Which biaxial strain in its plane gives GaInSeS (single layer) a mean nearest-neighbour distance of 2.504 Å? The tolerance is 0.001 Å. Runs with MS2 in VASP settle this. The permitted settings are -1, -0.5, 0, +0.5 and +1 %. Runs at other settings are not possible.

A first calculation at 0 % yields 2.496 Å.
It is known that stretching a crystal usually moves its atoms apart. The value reached so far is too low. The next run therefore uses +0.5 %. Its result is 2.501 Å.
A straight line through the last two runs reaches the target at about +0.80 %. The nearest available setting is +1 %. It gives 2.506 Å.
The results for +0.5 % and +1 % straddle 2.504 Å. The two settings are neighbours, so no setting lies between them. Neither result is close enough. The closest setting is +1 %, with a value of 2.506 Å. The target would be reached at about +0.80 % on a straight line.